We sought the pressure at which the mean nearest-neighbour distance of ZrTi9Ge6 (Amm2) reaches 2.585 Å within 0.002 Å, using PBE calculations in SIESTA. Calculations are available only at the following settings: 0, 3, 6 and 9 GPa.

The first run, at 0 GPa, gives 2.618 Å.

It is known that pressure usually brings the atoms closer together. As the value so far was too high, the search moved to 3 GPa, where the result was 2.601 Å.

Drawing a straight line through the two most recent runs gives an estimate of about 5.8 GPa. The nearest setting available is 6 GPa, which yields 2.584 Å.

This agrees with the target of 2.585 Å within the tolerance, and the search ends after three runs.

The complete set of runs is given in the following table, ordered as they were performed.

| pressure (GPa) | mean nearest-neighbour distance (Å) |
|---|---|
| 0 | 2.618 |
| 3 | 2.601 |
| 6 | 2.584 |